Search among crystals of space group P3m1 for a target Young's modulus

Using UPET and PET-OMat-S, the Young's modulus is calculated for candidates from a set of 10 crystals of space group P3m1, one at a time, until a value within 8.00 GPa of 33.77 GPa is found. Table: mean nearest-neighbour distance of each candidate, taken from earlier calculations.

| candidate | mean nearest-neighbour distance (Å) |
|---|---|
| TaMo2CN2 | 2.1858 |
| CuRhSbAs | 2.5898 |
| Co6Ni5Cu | 2.4626 |
| SiSn2Pb5 | 2.8770 |
| MgBeCd2S4 | 2.3712 |
| Si2Ge | 2.3921 |
| Hg6Te3Se2S | 2.7403 |
| CoNiPt2 | 2.5383 |
| AlInNi2Cu2 | 2.5212 |
| Zn4TeSe2S | 2.4667 |

The choice is guided by earlier results for crystals of space group P3m1: in these, the Young's modulus is mostly lower where the mean nearest-neighbour distance is larger.

1. Run 1, SiSn2Pb5: 22.10 GPa.
2. The value is too low. CuRhSbAs, with its smaller mean nearest-neighbour distance of 2.5898 Å, is calculated next and yields 51.76 GPa.
3. Joining the last two results by a straight line gives a mean nearest-neighbour distance of about 2.7640 Å for the target. The closest candidate left is Hg6Te3Se2S, at 2.7403 Å, which yields 35.82 GPa.

This is the crystal that was looked for. No further candidates are examined.